An ionisation energy of 6.302 eV, within 0.080 eV, is sought among 11 films that contain sulfur. For this purpose, the candidates are calculated individually with VASP 6.6.1 at the HSE06 level. Prior to these calculations, all structures had been relaxed with PBEsol.

The band gap of each candidate, known from earlier calculations, is listed in the following table.

| candidate | crystal structure | film | band gap (eV) |
|---|---|---|---|
| MgZn2S3(11-20) | P3m1 | 3.9 Å | 4.06 |
| BaS(110) | rock salt | 15.7 Å | 2.55 |
| Ge3Te2S(010) | Cm | 8.1 Å | 1.14 |
| CuAgS(100) | Cmcm | 7.8 Å | 2.52 |
| Na2BiSbS4(11-20) | – | 8 Å, Sb at the surface | 2.40 |
| In2TeS(100) | Pmn2_1 | 8.4 Å | 1.40 |
| ZnBe3Se2S2(11-20) | R3m | 9.0 Å | 2.98 |
| ZnS(110) | zinc blende | 5.7 Å | 3.39 |
| Ge2SnS3(11-20) | P3m1 | 5.8 Å | 0.80 |
| Pb2SeS(110) | P4/mmm | 6.0 Å | 1.99 |
| PdSeS(100) | Pca2_1 | 5.8 Å | 1.50 |

Earlier results for films that contain sulfur show that those with a larger band gap mostly have a higher ionisation energy. This was used to guide the choice of candidates.

The first candidate is Na2BiSbS4(11-20), for which an ionisation energy of 5.258 eV is obtained. This result is too low, so a crystal with a larger band gap is taken next: ZnS(110), with a band gap of 3.39 eV. It gives 6.671 eV. From a linear estimate, a band gap of about 3.13 eV is expected to give the target. The calculation is therefore performed for ZnBe3Se2S2(11-20) (2.98 eV), the closest remaining candidate, giving 6.369 eV. As this value lies within the tolerance of the target, the search among the crystals was concluded with this candidate.